## Films with (010) faces that contain germanium: picking a crystal with the desired work function

The target is a work function of 4.55 eV, with a tolerance of 0.04 eV, among 9 films with (010) faces that contain germanium. Each candidate is calculated separately with PBEsol in the unnamed code. Earlier calculations already provide the mean nearest-neighbour distance of all candidates:

| candidate | crystal structure | film | mean nearest-neighbour distance (Å) |
|---|---|---|---|
| W2Si3Ge(010) | Cmmm | 11.9 Å | 2.57 |
| ScZrGa2Ge2(010) | Amm2 | 9.7 Å | 2.75 |
| NiPtGe(010) | Pmmn | 11.0 Å | 2.37 |
| W3Si5Ge(010) | Fmm2 | 20.5 Å | 2.56 |
| NiPtSiGe(010) | P2_1/m | 3.5 Å | 2.27 |
| La3Sc2Pt10Si5Ge5(010) | – | 11 Å, Sc at the surface | 2.54 |
| CoGe(010) | C2/m | 9.3 Å | 2.34 |
| Ti2SiGe(010) | P2_1/m | 9.1 Å | 2.48 |
| TiSiGe(010) | Fdd2 | 10.8 Å | 2.56 |

In earlier results for films with (010) faces that contain germanium, the mean nearest-neighbour distance and the work function mostly move in opposite directions. A larger mean nearest-neighbour distance therefore points to a smaller work function, and that guides the choice.

Starting with W2Si3Ge(010), the calculated work function is 4.46 eV.

The last result lies below the target. Going to a smaller mean nearest-neighbour distance, the choice is La3Sc2Pt10Si5Ge5(010) with 2.54 Å, giving 4.54 eV.

That result is within the tolerance of the target, so this is the crystal the search was after.